### Picking one of the crystals that contain titanium by its maximum zone-centre phonon frequency without LO shift

Out of 14 crystals that contain titanium, I wanted one whose maximum zone-centre phonon frequency without LO shift came to 345.1 cm⁻¹ within 20.0 cm⁻¹. I ran SevenNet-0 calculations in SevenNet 0.13.0, one candidate after another.

I started from the mean nearest-neighbour distance values that earlier calculations had produced for the candidates:

| candidate | mean nearest-neighbour distance (Å) |
|---|---|
| TiCo2RuSi4 (R-3m) | 2.4082 |
| TiCu2Au (F-43m) | 2.6686 |
| TiFeCoNi (P4mm) | 2.5046 |
| KScTi2O6 (Pmm2) | 1.9644 |
| TiSnPb2O6 (I4mm) | 2.0967 |
| ScTiAl2O6 (R3) | 1.9260 |
| Ti3Cu2 (I4/mmm) | 2.6627 |
| K2TiTeO6 (Amm2) | 2.0549 |
| TiAl2Cu (P4/mmm) | 2.7286 |
| TiMnCo (Imma) | 2.4465 |
| TiWC (P3m1) | 2.1100 |
| Ba3Ti2SnO9 (P-3m1) | 2.1864 |
| TiReGe (P-62m) | 2.5760 |
| Ti2Pd2SiGe (Pmn2_1) | 2.5239 |

I relied on a trend seen in earlier results for crystals that contain titanium: a larger mean nearest-neighbour distance mostly came with a lower maximum zone-centre phonon frequency without LO shift.

I started with TiCo2RuSi4, which gave 390.1 cm⁻¹. The result was above the target, so the next candidate needed a larger mean nearest-neighbour distance. I chose TiFeCoNi (2.5046 Å), which gave 260.5 cm⁻¹. A straight line through the last two results put the target at a mean nearest-neighbour distance of about 2.4417 Å. Of the crystals left, TiMnCo came nearest (2.4465 Å), and it gave 356.0 cm⁻¹. That matched the target of 345.1 cm⁻¹ within the tolerance, which made this crystal the answer.